The question here is the biaxial strain in the (001) plane at which the mean nearest-neighbour distance of Si2GeC (Pmn2_1) comes to 2.031 Å, within 0.001 Å. It is answered by calculations with PET-MAD-S 1.6 in UPET. Calculations can be done at -0.75, 0, +0.75 and +1.5 % and at no other setting.

At -0.75 %, the first run gives 2.020 Å. It is known that stretching a crystal usually moves its atoms apart. With the current value too low, the search continues at +0.75 %, which yields 2.031 Å. The result lies close enough to 2.031 Å, so the search stops after two runs.